A search for density of states at the Fermi level among crystals that contain barium

Among 9 crystals that contain barium, which one reaches a density of states at the Fermi level of 0.24 states/eV per atom, within 0.02 states/eV per atom? Calculations with PBE in SIESTA 5.4.2 go through them one at a time. From previous calculations, the mean nearest-neighbour distance of every candidate is known. The table lists them.

| candidate | mean nearest-neighbour distance (Å) |
|---|---|
| BaReO3 (P6_3/mmc) | 2.204 |
| BaNi2As2 (I4/mmm) | 2.596 |
| BaSnTeO2 (P4/mmm) | 2.561 |
| BaGe (Cmcm) | 3.093 |
| Ba2CuTe3 (P-6) | 2.817 |
| BaSnSeO2 (P4/mmm) | 2.460 |
| Ba2TiRuO6 (Fm-3m) | 2.172 |
| BaSnSO2 (P4/mmm) | 2.406 |
| BaGa2 (P6/mmm) | 2.936 |

The choice is guided by a trend seen earlier for crystals that contain barium: those with a larger mean nearest-neighbour distance tend to have a higher density of states at the Fermi level.

We start with BaSnTeO2. Its density of states at the Fermi level comes out at 0.38 states/eV per atom. Above target. Next is BaSnSeO2, chosen for its smaller mean nearest-neighbour distance (2.460 Å), and it gives 0.25 states/eV per atom. This crystal meets the target, so the search is done.